Matching a target minimum direct gap within crystals that contain sodium

The study searches 9 crystals that contain sodium for one with a minimum direct gap of 4.5 eV, within 0.2 eV. We compute the minimum direct gap for one candidate after another, using WC in Quantum ESPRESSO. We take the crystal structures as relaxed with r2SCAN and do not relax them again.

Each candidate comes with a known mean atomic mass, listed below.

| candidate | mean atomic mass (u) |
|---|---|
| NaBiO3 (R-3c) | 56 |
| NaBiO3 (R3c) | 56 |
| NaLiLa2Hf4O12 (P1) | 61 |
| Na3BrCl2 (I4/mmm) | 37 |
| NaPbI3 (cubic perovskite) | 122 |
| NaH (rock salt) | 12 |
| NaLiSc2Hf4O12 (Pm) | 51 |
| Na3SeO4F (I4/mcm) | 26 |
| NaSbO2 (C2/c) | 44 |

The search draws on earlier results for crystals that contain sodium, in which the minimum direct gap is mostly smaller where the mean atomic mass is higher.

Our first calculation, on NaBiO3 (R3c), returns 0.6 eV.

Since the value lies below the target, we choose a lower mean atomic mass and calculate NaH (12 u), which gives 4.6 eV.

This crystal meets 4.5 eV, and the search concludes.